## Adjusting thickness of a film with (110) faces to reach a given band gap in BP (zinc blende)

Goal: a band gap of 0.54 eV for BP (zinc blende), within 0.01 eV, set by thickness of a film with (110) faces. All runs are PBEsol calculations in Quantum ESPRESSO. Calculations can be set up at 6.4, 9.6, 12.8 and 16 Å and at no other settings.

The search begins at 16 Å, with a result of 0.28 eV. The opening run at the end of the available range fell short of the target. With one side excluded, 9.6 Å is tried next. It gives 0.40 eV. Right direction, too short a step. At 6.4 Å the result is 0.54 eV. With this result inside the tolerance, the search ends. It took three runs.